Which of 12 crystals that contain cadmium has a mean nearest-neighbour distance of 2.0472 Å, within 0.0400 Å? The mean nearest-neighbour distance is calculated for one candidate at a time with PBE in VASP.

Each candidate's mean atomic mass, known in advance, is given below.

```
candidate    structure  mean atomic mass (u)
MgCd2      cubic Laves                 83.04
CaCdSn2O6           R3                 48.59
CdPbSe2            R3m                119.39
Cd2HgSe2S        I-4m2                102.57
Zn5CdS6           P3m1                 52.64
Zn2CdO3           P3m1                 48.53
MgIn4CdS8        F-43m                 60.89
In2Cd2O5      P6_3/mmc                 59.38
Cd3HgTe4           R3m                131.03
Cd3TeC            Pmmm                 95.37
MgCd           WC type                 68.36
ZnCd3S4           Pmm2                 66.36
```

For crystals that contain cadmium, earlier results indicate that the mean nearest-neighbour distance mostly rises with the mean atomic mass: a higher mean atomic mass usually means a larger mean nearest-neighbour distance. This informs the selection. The first candidate, MgIn4CdS8, gives a mean nearest-neighbour distance of 2.5640 Å. The value is too high. Zn2CdO3 is calculated next, because its mean atomic mass of 48.53 u is lower. The result is 2.0241 Å. This meets the target of 2.0472 Å within the tolerance, so the crystal is the one looked for.